Which of 11 crystals of four elements has a transverse speed of sound of 2.994 km/s, within 0.090 km/s? We calculate the transverse speed of sound for one candidate at a time, with PET-OMAD-S+D3(BJ) in UPET.

Past calculations have worked out the volume per atom for each of these crystals. The table below collects them.

| candidate | structure | volume per atom (Å³) |
|---|---|---|
| GaB2Sb2As | Imm2 | 18.660 |
| Al2GaInSb4 | P1 | 29.230 |
| YAl2InN4 | R3m | 10.594 |
| Al4B3As6N | R3m | 16.504 |
| Al2GaIn2As5 | R3m | 24.200 |
| YScAl2N4 | R-3m | 10.225 |
| Zn3AlGaN4 | Cc | 13.839 |
| GaBiSO6 | P312 | 11.071 |
| Sc2AlInN4 | P3m1 | 13.202 |
| LiInCd2Se4 | I-42m | 25.924 |
| Ga4In4AsP7 | Pm | 22.304 |

A rule of thumb guides the next pick. In earlier results for crystals of four elements, those with a larger volume per atom mostly have a lower transverse speed of sound.

1. The search begins with Zn3AlGaN4. The calculation gives 2.442 km/s.
2. To bring the value up, we need a smaller volume per atom. YScAl2N4 has 10.225 Å³ and gives 5.355 km/s.
3. Draw a straight line through the last two points. It reaches the target at a volume per atom of roughly 13.154 Å³. Sc2AlInN4, at 13.202 Å³, is the closest match left. It gives 3.041 km/s.

So the search has found its crystal. It took three runs.